We seek the pressure at which Sr (fcc) has a volume per atom of 56.2 Å³, to within 2.0 Å³, and we use PBEsol in the unnamed plane-wave code to find it. The calculations cover only the settings -2, -1, 0, 0.3, 0.7, 1.5, 5, 7.5 and 10 GPa.

The search opens with a run at 0 GPa. It yields 51.9 Å³.

The value so far is too low. Since pressure lowers the volume per atom, the next run moves to -1 GPa, which gives 57.1 Å³.

With this value inside the tolerance, the search stops. It takes two runs in all.

Interpolating between the runs, we expect exactly 56.2 Å³ at about -0.827 GPa.